Tuning the mean nearest-neighbour distance of CdZnS2 (P3m1) by biaxial strain in the (0001) plane

At which biaxial strain in the (0001) plane does the mean nearest-neighbour distance of CdZnS2 (P3m1) come to 2.4044 Å, to within 0.0009 Å? This question is addressed through PBEsol calculations carried out in GPAW 26.7.0. It should be noted that results can be obtained only at 0, +1, +2 and +3 %.

The initial run was made at 0 % and produced 2.3859 Å. The value obtained so far is too low. Since stretching a crystal usually moves its atoms apart, the next run was made at +2 %, which gives 2.3982 Å. A straight line through the last two runs reaches the target at about +3.0 %. The nearest available setting is +3 %, which gave 2.4043 Å. This lies within the tolerance of the target, and the search is concluded after three runs.